# Screening of crystals that contain arsenic for a target band gap

To identify which of 13 crystals that contain arsenic reaches a band gap of 1.691 eV within 0.050 eV, the band gap is calculated candidate by candidate with G0W0@PBE as implemented in VASP. The calculations were carried out on structures that had already been relaxed with r2SCAN.

Each candidate's mean atomic mass, already known, is given in the table below.

```
candidate,mean atomic mass (u)
GaBAs2 (P-4m2),57.6
CaCd2As2 (P-3m1),82.9
AlIn2As3 (I-4m2),80.2
MgSiAs2O8 (Amm2),27.5
B2AsP (P-4m2),31.9
AlGa5As4P2 (Pmm2),61.4
AlGa2SbAs2 (Cm),73.0
Al3SbAs2 (I-4m2),58.8
Al2Ga4SbAs3P2 (Cm),61.8
Al3SbAsP (Imm2),51.4
Li2ScAsS4 (C2/m),32.7
Ga4As3P (Amm2),66.8
AlGa2As3 (I-4m2),65.2
```

For crystals that contain arsenic, it is known from earlier results that the band gap is mostly smaller where the mean atomic mass is higher. This relation served as a guide in the search.

The first crystal examined is Ga4As3P, and its band gap is 1.528 eV. The value is too low, and AlGa2As3, having a lower mean atomic mass of 65.2 u, is therefore examined. It gives 1.724 eV. This crystal is therefore the one that was sought, and the search was concluded after two runs.